This search asks which thickness of a film with (0001) faces gives Cs (hcp) a density of states near the Fermi level of 1.258 states/eV per atom, within 0.008 states/eV per atom. The calculations are done with PBE in VASP. Runs can be done at 4.4, 8.8, 13.2 and 17.6 Å, but not at any setting in between or beyond.

We start at 8.8 Å and get 1.202 states/eV per atom. That is too low, and one run does not show which way to go, so a second run is made at 17.6 Å. It gives 1.260 states/eV per atom. That falls close enough to 1.258 states/eV per atom, and the search is done.